We search 10 crystals that contain tantalum for one with a mean nearest-neighbour distance of 2.1924 Å within 0.0200 Å, calculating mean nearest-neighbour distance with r2SCAN in VASP 6.6.1 for one candidate at a time.

For guidance, the already known mean atomic mass of the candidates is tabulated below.

| candidate | structure | mean atomic mass (u) |
|---|---|---|
| TaInPb2O6 | I4/m | 80.6 |
| NaLiTa2O6 | Amm2 | 48.8 |
| Ba3Ta2CoO9 | P-3m1 | 65.1 |
| Ta2MoC3 | C2/m | 82.3 |
| TaNb4C5 | P-6m2 | 61.3 |
| Hf2TaVO8 | Cmm2 | 59.7 |
| KBaTa2O6 | Fm-3m | 63.4 |
| SrLi2Ta2O7 | I4/mmm | 47.9 |
| TiTa2NbSi8 | Pmm2 | 60.6 |
| TaIrSn | half-Heusler | 164.0 |

For crystals that contain tantalum, a larger mean nearest-neighbour distance is mostly found together with a higher mean atomic mass, according to earlier results. Candidates are chosen accordingly.

1. The search starts with TaIrSn: 2.6839 Å.
2. Since the result is too high, the next candidate has a lower mean atomic mass. TaInPb2O6, with 80.6 u, gives 2.1360 Å.
3. A straight line through the last two results places the target at a mean atomic mass of about 89.2 u. The closest remaining candidate is Ta2MoC3 (82.3 u), which gives 2.1981 Å.

As this result lies within tolerance of the target value, this crystal is the one sought.